### Looking for the right maximum atomic spin moment among films that contain chromium

Here the goal is a maximum atomic spin moment of 3.0 μB, to within 0.1 μB, and the candidates are 11 films that contain chromium. Using PBE in VASP 6.6.1, we calculate them one at a time. From previous calculations, the candidates have these values of mean nearest-neighbour distance:

```
candidate,crystal structure,film,mean nearest-neighbour distance (Å)
MnCrTe2(11-20),P-3m1,8.4 Å,2.740
CrO2(100),P4_2/mnm,11.1 Å,1.857
NbCr3C4(100),C2/m,14.4 Å,1.972
Cr2CN(0001),P-3m1,8.1 Å,1.904
Cr3Ge3Te4S2(10-10),–,"11 Å, S at the surface",2.609
CrP(001),Pnma,5.9 Å,2.293
CrSb(11-20),NiAs type,4.0 Å,2.703
NaCrSe2(11-20),R-3m,7.6 Å,2.575
VCrNi4(010),–,"7 Å, Cr at the surface",2.464
VCr2Te4(001),C2/m,18.4 Å,2.696
CrNiTe2(010),Imm2,5.7 Å,2.647
```

Past results for films that contain chromium point the way, since a larger mean nearest-neighbour distance in these crystals has mostly come with a larger maximum atomic spin moment.

The search begins with CrNiTe2(010), giving 3.7 μB. The result is above the target, so we turn to a crystal with a smaller mean nearest-neighbour distance, namely VCrNi4(010) (2.464 Å), which gives 2.7 μB. A linear estimate from the last two results points to a mean nearest-neighbour distance near 2.519 Å. Of those still untested, NaCrSe2(11-20) is closest at 2.575 Å, and it comes out at 3.1 μB. That matches the target of 3.0 μB, so this crystal is the one the search was after.